# Screening sulfur-doped crystals for a wanted gap between filled and empty levels

Here there are 13 sulfur-doped crystals, and the goal is the one whose gap between filled and empty levels comes to 0.6 eV, within 0.1 eV. Each candidate is calculated separately with PBEsol, using the unnamed code. Each candidate's distance to the site's neighbours is already known from earlier calculations, and the table below lists them:

| candidate | crystal structure | defect | mean distance to neighbours (Å) |
|---|---|---|---|
| In3AgP2Te2 | P-4m2 | S-doped, cell of 32 atoms | 2.651 |
| MgF2 | rutile | S-doped, cell of 24 atoms | 2.360 |
| Li7TaO6 | R3 | S-doped, cell of 56 atoms | 2.292 |
| In5Sb2P3 | Imm2 | S-doped, cell of 30 atoms | 2.655 |
| Al2GaIn3N6 | Cm | S-doped, cell of 48 atoms | 2.367 |
| CaV2O5 | Pmmn | S-doped, cell of 32 atoms | 2.097 |
| AlInAsP | R3m | S-doped, +3% biaxial strain in the (0001) plane, cell of 28 atoms | 2.597 |
| Al4Bi2O9 | Pbam | S-doped, cell of 30 atoms | 2.323 |
| SrSiO3 | C2/c | S-doped, cell of 30 atoms | 2.041 |
| Y3BiO3 | C2/m | S-doped, cell of 28 atoms | 2.663 |
| MgPSe3 | – | S-doped, sheet, cell of 40 atoms | 2.045 |
| Zr2HfSe6 | – | S-doped, sheet, cell of 36 atoms | 2.535 |
| ThSeO | P4/nmm | S-doped, cell of 24 atoms | 3.204 |

We lean on earlier results for sulfur-doped crystals here, which show that those with a larger distance to the site's neighbours mostly have a smaller gap between filled and empty levels.

We start with S-doped Li7TaO6, and its gap between filled and empty levels comes out as 3.7 eV.

The value lies above the target. A crystal with a larger distance to the site's neighbours should help, so S-doped ThSeO (3.204 Å) is next, giving 0.6 eV.

That matches the target of 0.6 eV, so this is the crystal the search was after.